# Finding the biaxial strain in the (001) plane that gives MnCd3Te4 (Pmm2) a chosen density

The density of MnCd3Te4 (Pmm2) is to be brought to 5.703 g/cm³, within 0.006 g/cm³, by varying the biaxial strain in the (001) plane. Each run is a PBEsol calculation in the unnamed plane-wave code. Only the settings 0, +1.5, +3 and +4.5 % are available for runs.

Starting at +4.5 %, the result is 5.588 g/cm³. +1.5 % is chosen next, because the value is too low and stretching a crystal usually lowers its density. It gives 5.655 g/cm³.

Drawing a straight line through the last two results puts the target near -0.6 %. The run at 0 %, the nearest setting, gives 5.703 g/cm³. This matches the target of 5.703 g/cm³ within the tolerance, so the search ends after three runs.

The runs above, listed in the order in which they were carried out:

```
strain (%)  density (g/cm³)
4.5                   5.588
1.5                   5.655
0                     5.703
```